### Using pressure to adjust the lattice parameter b of RuC3Br2O3 (C2/m)

The question is this. At which pressure does the lattice parameter b of RuC3Br2O3 (C2/m) reach 7.37 Å, within 0.02 Å? We answer it with calculations using rVV10 in the unnamed plane-wave code. Only a fixed set of settings can be run: 0, 2, 4 and 8 GPa.

The search begins at 8 GPa, and this run gives 6.89 Å.
Here the result is too low. Since pressure usually shortens the lattice parameters, we can tell where to look rather than guess. The next run uses 2 GPa, and it yields 7.17 Å.
Drawing a straight line through the last two results, we expect the target near -2.3 GPa. We run at 0 GPa, the closest setting available, and obtain 7.37 Å.
We are now within the tolerance, and the search is complete.